We sought which of 11 titanium vacancies has a defect formation energy of 15.738 eV, within 0.300 eV, calculating the defect formation energy one candidate at a time with PBEsol in VASP.

From earlier calculations, the outward shift of the neighbours is available for all candidates. These values are listed below.

| candidate | crystal structure | defect | mean outward shift of neighbours (Å) |
|---|---|---|---|
| ZrTiO4 | Pmc2_1 | Ti vacancy, cell of 23 atoms | 0.3 |
| TiCdAsP | R3m | Ti vacancy, +1% biaxial strain in the (0001) plane, cell of 31 atoms | -0.6 |
| YTiGe | P4/nmm | Ti vacancy, cell of 23 atoms | 0.0 |
| Ti4As3 | I-43d | Ti vacancy, cell of 27 atoms | 0.0 |
| Ti8N5 | P-4m2 | Ti vacancy (site 3 of 4), cell of 25 atoms | 0.0 |
| TiTaNbC3 | Pm | Ti vacancy (site 2 of 2), cell of 23 atoms | 0.1 |
| TiSiC2 | R3m | Ti vacancy, cell of 27 atoms | 0.0 |
| Ti3Sb | Pm-3n | Ti vacancy, cell of 31 atoms | 0.0 |
| TiPdSi2 | Pmn2_1 | Ti vacancy, cell of 31 atoms | -0.1 |
| Ti3MoSi8 | C222 | Ti vacancy (site 2 of 2), cell of 35 atoms | -0.1 |
| Hf3TiC4 | Pmmm | Ti vacancy, cell of 31 atoms | 0.1 |

For titanium vacancies, earlier results indicate that the defect formation energy is mostly higher where the outward shift of the neighbours is larger. We use this to guide the choice.

1. We began with the Ti vacancy in YTiGe, whose defect formation energy comes out as 2.450 eV.
2. The value lies below the target, and the next candidate, the Ti vacancy in ZrTiO4, has a larger outward shift of the neighbours of 0.3 Å. It yields 15.857 eV.

With this result, the search has found the crystal it was looking for, after two runs.